We look for the strain along [110] under uniaxial stress at which the volume per atom of Sn4PbS5 (I4/mmm) equals 23.639 Å³, allowing a tolerance of 0.040 Å³. The answer comes from calculations with LDA in SIESTA. Keep in mind that runs exist only for -2, -1, 0, +1 and +2 %, so the answer must be one of these settings.

The first run, at 0 %, gives 23.840 Å³. Because stretching a crystal usually gives it more volume, a result that is too high tells us which side to search on. The next run uses -2 % and gives 23.436 Å³. Drawing a straight line through the last two points gives about -1.0 % for the target. The nearest setting we can use is -1 %. It gives 23.641 Å³. The value is within the tolerance, which completes the search after three runs.